I wanted to find the strain along [010] under uniaxial stress at which the minimum direct gap of GeSn3O8 (Cmmm) reaches 0.90 eV, within 0.01 eV, using PBEsol calculations in VASP. My runs are restricted to a fixed set of settings, namely -1, 0, +1 and +2 %.

I began with a run at 0 %, which gave 0.85 eV.

With the value too low and only one run done, I chose −1 % as a probe. It gave 0.89 eV. The result lies within the tolerance of the target, so no further runs are needed.